For NaInSe2 (R-3m), the strain along [1-100] under uniaxial stress is to be found at which the volume per atom equals 23.753 Å³ within 0.020 Å³. To this end, a series of calculations is performed in UPET 0.3.1 with PET-OMat-S+D3(BJ). Runs were possible at -1.2, 0, +1.2 and +2.4 % only, and the discussion below is confined to these settings.

At -1.2 %, the initial calculation yields a value of 23.523 Å³. At +1.2 %, the calculation gives 23.765 Å³. This setting was selected because the preceding value was too low and because stretching a crystal usually gives it more volume. This lies within the tolerance, and the search therefore ends after two runs.